## Determination of the thickness of a film with (11-20) faces that gives Zn2BeTeSe2 (P3m1) a prescribed mean nearest-neighbour distance

This entry determines the thickness of a film with (11-20) faces at which Zn2BeTeSe2 (P3m1) attains a mean nearest-neighbour distance of 2.329 Å, within a tolerance of 0.002 Å. The calculations use r2SCAN+D3(BJ) and were run in the unnamed plane-wave code. The available settings are restricted to 4, 6, 8 and 9.9 Å, and no intermediate values can be computed.

Starting at 8 Å, one obtains 2.321 Å. This is too low. Since a single run does not show in which direction to proceed, a second run is made at 4 Å. It gives 2.295 Å. Moving in the opposite direction, the next run is made at 9.9 Å. It gives 2.330 Å. It agrees with the target of 2.329 Å within the tolerance, which concludes the search.

A complete list of the runs, arranged in the order in which they were made, is given below.

```
thickness (Å)  mean nearest-neighbour distance (Å)
8                                            2.321
4                                            2.295
9.9                                          2.330
```